This section determines the biaxial strain in the (100) plane at which the minimum direct gap of BaCaMg4P4 (P2/m) reaches 1.603 eV, within 0.004 eV. The answer is obtained from r2SCAN calculations in VASP. The available runs are restricted to the settings 0, +1, +2 and +3 %.

The initial run is made at 0 % and gives 1.651 eV. Because the initial run was made at the extreme setting and its value was too high, the search could continue in one direction only. At +2 % the value is 1.604 eV. With this result the target of 1.603 eV is met within the tolerance, and the search ends.